**Finding a prescribed minimum direct gap within crystals that contain tantalum**

Among 11 crystals that contain tantalum, we seek one with a minimum direct gap of 1.5 eV (within 0.1 eV). Candidates are calculated singly, with PBEsol in Quantum ESPRESSO 7.5, until one meets this.

The table below lists the formation energy of each candidate, taken from earlier calculations.

\begin{tabular}{lr}
\hline
candidate & formation energy (eV/atom) \\
\hline
KNaTaNbO6 (Pmmm) & -2.6536 \\
Li2TaNbO6 (Pmm2) & -2.6336 \\
ScTaO4 (Pnc2) & -3.2646 \\
LiTaSe2 (P6\_3/mmc) & -1.0540 \\
Sr2TaGaN4 (P4mm) & -0.9641 \\
NaLiTa2S6 (Amm2) & -0.8637 \\
Ta2O5 (C2/c) & -2.8989 \\
TaCuO3 (Cmcm) & -1.9557 \\
TaRhO4 (I4\_1md) & -2.0236 \\
Y2TaNbO8 (C2) & -3.3136 \\
Li16Ta2N8O (R-3) & -0.9989 \\
\hline
\end{tabular}

Within crystals that contain tantalum, earlier calculations suggest that a higher formation energy usually comes with a smaller minimum direct gap. That tendency guides which candidate is tried next.

Starting with Sr2TaGaN4, we obtain a minimum direct gap of 1.0 eV. As the result lies below the target, the next choice is LiTaSe2, with a lower formation energy of -1.0540 eV/atom. It gives 1.5 eV. The result fits the target, so this is the crystal in question. In all, two runs were made.